The task is to determine the biaxial strain in the (001) plane at which the minimum direct gap of HfGeO4 (Cmmm) reaches 3.567 eV, within 0.008 eV. This is addressed by calculations with G0W0@r2SCAN in VASP. The calculations were performed on structures that had been relaxed beforehand with r2SCAN. Calculations are available only at the following settings: 0, +1, +2 and +3 %.

The starting point is 0 %. The result there is 3.718 eV. The opening run was placed at the end of the range and returned a value above the target. This leaves candidate settings on one side only. The run at +1 % follows and yields 3.663 eV.

From a straight line through the previous two points, the target should be reached at roughly +2.7 %. The next run, at +3 %, gives 3.564 eV. The result agrees with the target of 3.567 eV within the tolerance, so no further runs are needed.